**What strain along [110] under uniaxial stress gives Li3AgBrCl3 (I4mm) the static permittivity we are after**

To find the strain along [110] under uniaxial stress at which Li3AgBrCl3 (I4mm) has a static permittivity of 13.1 (within 0.2), I did a series of PBE runs with the unnamed code. I should mention that I'm limited to -2, -1, 0, +1 and +2 %, and runs at any other setting aren't possible.

To begin with I did a run at 0 % and got 13.5. Too high, then, though from one point there's no telling which way to go. I therefore did a second run at −1 %, which came out at 12.5. None of the available settings gets within the tolerance. The target of 13.1 sits between the results for −1 % and 0 %, adjacent settings, and the better of them is 0 % with 13.5. A linear interpolation suggests the target would be reached at about −0.4 %.